Which of 13 crystals of space group P3m1 that contain carbon has an elastic constant C33 of 129 GPa, within 10 GPa? We calculate the elastic constant C33 one candidate at a time with PET-OMat-S in UPET.

The formation energy of each candidate is known from earlier calculations, as listed below.

| candidate | formation energy (eV/atom) |
|---|---|
| InSiCN | −0.062 |
| Ta2Mo4CN5 | −0.543 |
| VSnPbC | 0.726 |
| NbSnPbC | 0.660 |
| Si5Ge2SnC4 | 0.316 |
| V4MoAs4C | −0.303 |
| Si7PbC8 | 0.072 |
| TaSnPbC | 0.706 |
| TaNbCr2C2 | −0.246 |
| VWC2 | 0.260 |
| HfTiTa2Nb2C6 | −0.731 |
| VGeSnC | 0.650 |
| Ge4SnC3 | 0.651 |

For crystals of space group P3m1 that contain carbon, earlier results link a higher formation energy mostly to a lower elastic constant C33. This guides the selection.

The calculation begins with HfTiTa2Nb2C6 and yields 473 GPa. To lower the result, the next candidate has a higher formation energy: Si5Ge2SnC4 at 0.316 eV/atom, yielding 267 GPa. This is too high, so a crystal with a higher formation energy follows: VSnPbC (0.726 eV/atom), giving 123 GPa. This crystal fulfils the requirement, and the search is complete after three runs.